**Protocol: selecting one of the crystals that contain silicon by its minimum direct gap**

Aim: a crystal among 12 crystals that contain silicon with a minimum direct gap of 1.2 eV, within 0.1 eV. Method: PBEsol in VASP, one candidate at a time.

Earlier calculations give the following formation energy for the candidates.

```
candidate              formation energy (eV/atom)
Mg3ZnSi4N8 (P1)                           −1.2246
Si2GeSnO8 (P2)                            −2.1937
SnSiO4 (Cmmm)                             −2.1685
NbRhSi (half-Heusler)                     −0.6747
SiGe2SnO8 (Cmm2)                          −1.9787
TiSiO4 (P2/c)                             −2.9112
HfSiGe2O8 (Cmm2)                          −2.4073
HfSiO4 (P4/nbm)                           −3.2059
TiSi2GeO8 (P3m1)                          −2.5666
Si3SnO8 (C2/m)                            −2.4684
ZrSiGe2O6 (P4/mmm)                        −1.9478
Si2SnPbO8 (Imm2)                          −1.9137
```

I guide the choice by a trend seen in earlier results for crystals that contain silicon: those with a higher formation energy mostly have a smaller minimum direct gap.

The first candidate is SnSiO4, which gives 2.1 eV.

Since the result exceeds the target, I choose ZrSiGe2O6, with a higher formation energy of −1.9478 eV/atom. It yields 1.2 eV.

This crystal is the one I was looking for, so the search ends here.